Locating a crystal of required electron affinity among films with (110) faces

A crystal is sought among 8 films with (110) faces whose electron affinity lies within 0.1 eV of 2.6 eV. The candidates are calculated in turn with optB88-vdW, run in CP2K 2026.2. The structures used here come from an earlier relaxation with PBEsol.

Values of band gap, known from earlier calculations, are as follows for each candidate.

| candidate | crystal structure | film | band gap (eV) |
|---|---|---|---|
| LuNiSb(110) | half-Heusler | 4.4 Å | 0.145 |
| SrCaS2(110) | – | 8 Å, Ca at the surface | 2.284 |
| SrSnS2(110) | – | 8 Å, Sn at the surface | 1.047 |
| InBi(110) | zinc blende | 9.5 Å | 0.228 |
| SrS(110) | – | 8 Å, Sr at the surface | 2.142 |
| SiGe(110) | zinc blende | 7.8 Å, H-capped | 1.483 |
| BaSrS2(110) | – | 8 Å, Ba at the surface | 1.913 |
| ZrSnS4(110) | Imma | 7.7 Å | 0.868 |

For films with (110) faces, earlier results suggest that a larger band gap usually comes with a smaller electron affinity, so the choice follows that trend.

The search begins with ZrSnS4(110), and the result is 5.5 eV.

A candidate with a larger band gap should bring the value down. The next one is SrCaS2(110), whose band gap is 2.284 eV, and it gives 2.6 eV.

The search ends here after two runs: this crystal meets the target.